## Adjusting share of S replaced by Se to obtain a given lattice parameter a for CdS (zinc blende)

Aim: the share of S replaced by Se that brings the lattice parameter a of CdS (zinc blende) to 5.936 Å, within 0.010 Å. Method: Stillinger-Weber in LAMMPS. I can run the calculations only at the following settings: 0, 25, 50, 75 and 100 %.

I begin with a run at 75 % and obtain 5.997 Å. The value is too high, but I do not yet know the direction. At 25 %, I obtain 5.889 Å. From a straight line through the last two results, I expect the target near 47 %. At 50 %, the nearest setting I can use, the result is 5.942 Å. This is within the tolerance, so I stop here.